Which of the sheets that contain vanadium has the wanted band gap

Question: which of 10 sheets that contain vanadium has a band gap of 1.5 eV, within 0.1 eV? The band gap is calculated with r2SCAN+D3(BJ) in the unnamed plane-wave code, one candidate at a time.

Mean nearest-neighbour distance for each candidate, from earlier calculations:

```
candidate,form,mean nearest-neighbour distance (Å)
VS2,4 layers,2.336
V2Se,2 layers,2.537
ZrHfV2Se8,single layer,2.565
VMoO5,single layer,1.706
V2MoO8,single layer,1.708
V2O5,single layer,1.683
TaVS5,single layer,2.228
VSnS4,single layer,2.434
TaVMoO8,single layer,1.752
V2Pd3S8,2 layers,2.175
```

For sheets that contain vanadium, earlier results indicate that the band gap is mostly smaller where the mean nearest-neighbour distance is larger. The search uses this to decide which candidate to try.

The first candidate is VSnS4. Its band gap is 0.0 eV. That is too low. So the next candidate has a smaller mean nearest-neighbour distance: TaVMoO8, with 1.752 Å. It gives 1.8 eV. Too high. Next is a crystal with a larger mean nearest-neighbour distance, V2Pd3S8 at 2.175 Å. Result: 1.5 eV. That matches 1.5 eV. Search done after three runs.